The aim is to find the share of As replaced by Sb at which AlGa3In2As6 (Cm) has a lattice parameter c of 10.24 Å (within 0.04 Å), using PBEsol calculations carried out with the unnamed code. Runs are restricted to 0, 16.7, 66.7, 83.3 and 100 %.

The search begins at 100 %, where the result is 10.54 Å. The first run was made at one end of the available range, and its result was too high. Only settings on one side of it therefore remain, and the next run uses 83.3 %, which gives 10.40 Å. Next, 66.7 % is chosen as the available setting nearest to 64 %, where a straight line through the last two results meets the target. It gives 10.26 Å. With this value inside the tolerance, the search is complete.